Among 11 crystals that contain aluminium, one with a minimum direct gap of 1.49 eV within 0.04 eV is sought. Each candidate is calculated separately using r2SCAN+D3(BJ) in VASP 6.6.1. From earlier calculations, the formation energy of each candidate is known. The values are given in the following table.

```
candidate,structure,formation energy (eV/atom)
ScAlSe3,P3m1,-1.47
Al2TeSe,P-3m1,-0.59
Al4Te2SeS,P3m1,-0.61
Al4B4AsN7,Pmm2,-0.69
AlB6N7,Fmm2,-1.29
Al4GaAs3N2,I-4m2,-0.56
AlB3As2N2,Imm2,-0.11
AlIn7Se8,Cm,-0.68
Al4B4PN7,Pmm2,-0.77
AlB2N3,R32,-0.95
AlAuTe2,I-42d,-0.31
```

The choice was guided by earlier results for crystals that contain aluminium, in which a higher formation energy mostly comes with a smaller minimum direct gap.

The search begins with Al4B4PN7, which gives 1.96 eV. Too high a value calls for a higher formation energy. The next candidate, Al4GaAs3N2 with -0.56 eV/atom, gives 1.48 eV. This crystal is therefore the one that was looked for.